Finding a target bulk modulus among crystals that contain mercury

Using vdW-DF-cx in SIESTA, the bulk modulus was calculated for one candidate at a time, to find which of 8 crystals that contain mercury reaches 27 GPa, within 1 GPa.

Previous calculations already provide the formation energy for all candidates. They are collected in the table.

```
candidate,structure,formation energy (eV/atom)
MgHgS2,R3m,-0.96
Hg2PI,R3m,-0.21
Na2MgHg,P6_3/mmc,-0.19
CdHgSeS,P3m1,-0.49
KHgCl3,cubic perovskite,-1.59
HgPbTe2,R-3m,-0.25
Cd2HgSeS2,P3m1,-0.53
AlHgSbSe,R3m,-0.28
```

Among crystals that contain mercury, a higher formation energy has mostly gone with a lower bulk modulus in earlier results, and the search uses this.

A first calculation for MgHgS2 yields a bulk modulus of 57 GPa. Since the value is too high, the next candidate should have a higher formation energy. That is Hg2PI, at -0.21 eV/atom, and it yields 34 GPa. Too high, so we looked for a higher formation energy. The choice is Na2MgHg, whose formation energy is -0.19 eV/atom, and the result is 27 GPa. That matches the target of 27 GPa, and the search ends with this crystal.